**Finding a crystal with a target bulk modulus among crystals that contain copper**

Our question is which of 10 crystals that contain copper has a bulk modulus of 33.5 GPa, allowing a tolerance of 1.0 GPa. We calculate the bulk modulus with PET-MAD-S 1.6+D3(BJ) in UPET, one candidate after another. We can draw on earlier calculations here, since they give the formation energy of every candidate. The table that follows summarizes them.

```
candidate	structure	formation energy (eV/atom)
CuBiPCl	P3m1	-0.2982
In3CuP2Te2	P-4m2	-0.3396
GaCuTeS	R3m	-0.4693
Be2GaCuS4	I-42m	-1.0211
Cd2Cu3AgGe2Te8	C2	-0.1981
Ga6Cu2AsP3Te4	Fmm2	-0.3859
Ga2CuAgTe3Se	Pc	-0.3328
Ga2Cu2SeS3	C2	-0.7186
AlCuSeS	Cc	-0.8774
ZnBeGaCuS4	I-4	-0.9750
```

Earlier results for crystals that contain copper show that those with a higher formation energy mostly have a lower bulk modulus, and we can use this to guide our choice.

1. For In3CuP2Te2, the first candidate, the result is 57.8 GPa.
2. Since the result is too high, the next candidate should have a higher formation energy. CuBiPCl, at -0.2982 eV/atom, gives 34.0 GPa.

That is close enough to 33.5 GPa, which makes this crystal the one we wanted. We needed two runs to find it.